This section searches 12 films that contain nickel for one whose density of states near the Fermi level is 1.65 states/eV per atom, within 0.05 states/eV per atom. Each candidate is calculated separately with PBEsol in the unnamed plane-wave code.

The mean nearest-neighbour distance of each candidate, known from earlier calculations, is listed in the following table.

```
candidate,crystal structure,film,mean nearest-neighbour distance (Å)
Ni6CuPt(111),–,"8 Å, Pt at the surface",2.45
Ni3Pd5Ir2Ge10(100),–,"9 Å, Ir at the surface",2.42
MnCoNiSi(110),–,"8 Å, Ni at the surface",2.37
Ni4PtSi5(001),–,"14 Å, Pt at the surface",2.28
NiRu(110),P4/mmm,10.9 Å,2.50
Al6CoNiRu4(010),Cmmm,12.4 Å,2.51
Fe2Co3Ni3(111),–,"8 Å, Co at the surface",2.42
Fe5Ni4Pt(110),P4/mmm,3.6 Å,2.40
NiPd(110),P4/mmm,9.4 Å,2.54
NiCu(10-10),R-3m,6.4 Å,2.40
Fe3CoNiPd(010),Amm2,3.6 Å,2.39
Ni2Pd3PtSi3(010),Amm2,21.1 Å,2.34
```

Among films that contain nickel, earlier calculations indicate that those with a larger mean nearest-neighbour distance generally also have a higher density of states near the Fermi level, and the selection was made on this basis. The search begins with Fe5Ni4Pt(110), which gives 1.06 states/eV per atom. To raise the result, a candidate with a larger mean nearest-neighbour distance is selected: NiRu(110) (2.50 Å), giving 1.49 states/eV per atom. By a straight line through the last two points, the target corresponds to a mean nearest-neighbour distance of about 2.54 Å. NiPd(110), with 2.54 Å, is the closest of the remaining crystals and gives 1.66 states/eV per atom. NiPd(110) meets the target with 1.66 states/eV per atom, after three runs.